### The minimum direct gap of WMoSe3S (P3m1) as we varied the biaxial strain in the (0001) plane

What we set out to find was the biaxial strain in the (0001) plane that brought the minimum direct gap of WMoSe3S (P3m1) to 1.44 eV within 0.03 eV, using HSE06@PBE calculations in GPAW. The structures we used had already been relaxed with PBE+D3(BJ), a different method from the one used here. Only the settings -3, -1.5, 0, +1.5 and +3 % are admissible for the calculations.

We opened with a run at 0 %. It returned 1.81 eV. That was too high, and from one run we could not tell which way to move, so we ran a second one at −3 %. It gave 2.10 eV.

Joining the last two results with a straight line pointed to about +3.8 % for the target. The run at +3 %, the nearest available setting, gave 1.45 eV. That landed within the tolerance, which ended the search.